Sought among 11 gallium-doped crystals: a change in volume per atom of 4.77 %, within 0.20 %. Candidates are calculated one at a time with MACE-MPA-0 in MACE 0.3.16. Known distances to the site's neighbours of the candidates, taken from earlier calculations, are listed below.

```
candidate	crystal structure	defect	mean distance to neighbours (Å)
Si7Ge	R3	Ga-doped, cell of 32 atoms	2.4459
MgSiN2	Pna2_1	Ga-doped, cell of 32 atoms	1.9285
SiGeO4	Pmmm	Ga-doped, cell of 36 atoms	1.9330
SiGe	P-6m2	Ga-doped, cell of 72 atoms	2.4266
NbAlCo2	Heusler	Ga-doped, cell of 32 atoms	2.5918
ZnSnAs2	I-42d	Ga-doped, cell of 32 atoms	2.5108
ZnCuAgSiTe4	I-4	Ga-doped, cell of 32 atoms	2.6651
HgPt3	Cu3Au type	Ga-doped, cell of 32 atoms	2.7989
Al3Ru2	I4/mmm	Ga-doped, cell of 25 atoms	2.8138
Sc3InB	Pm-3m	Ga-doped, cell of 35 atoms	2.5062
Rb2PtC2	P-3m1	Ga-doped, cell of 30 atoms	1.8929
```

In earlier results for gallium-doped crystals, distances to the site's neighbours and changes in volume per atom mostly move in opposite directions: a larger distance to the site's neighbours usually means a smaller change in volume per atom. This guides the choice.

1. Candidate 1 is Ga-doped ZnCuAgSiTe4, with a change in volume per atom of 0.72 %.
2. Since the result falls short, the next pick has a smaller distance to the site's neighbours: Ga-doped Rb2PtC2 at 1.8929 Å, yielding 4.66 %.

Match found after two runs: this crystal meets 4.77 % within tolerance.